Among 11 crystals of space group I4_1md, I looked for one with a formation energy of −0.400 eV/atom within 0.100 eV/atom, calculating the formation energy with PBEsol in VASP for one candidate at a time. The volume per atom of every candidate is known from earlier calculations and is given in the following table.

| candidate | volume per atom (Å³) |
|---|---|
| ZrSiO4 | 10.3 |
| ScTaO4 | 11.8 |
| TiVO4 | 10.0 |
| WMoN | 11.9 |
| TiTaO4 | 11.1 |
| CaPdTe | 24.4 |
| TiMoN | 11.8 |
| In2TeS2 | 31.1 |
| CeAlSi | 20.8 |
| LiVCl4 | 19.5 |
| TaP | 15.5 |

I chose candidates using a trend seen in earlier results for crystals of space group I4_1md: those with a larger volume per atom mostly also have a higher formation energy. I started the search with TiTaO4, whose formation energy came out as −2.964 eV/atom. Since the result is below the target, the next candidate was CaPdTe, with a larger volume per atom of 24.4 Å³. This gave −1.027 eV/atom. A straight line through the last two results puts the target at a volume per atom of about 28.7 Å³. Of the remaining candidates, In2TeS2 comes closest, at 31.1 Å³, and it gave −0.450 eV/atom. This crystal is therefore the one I was looking for.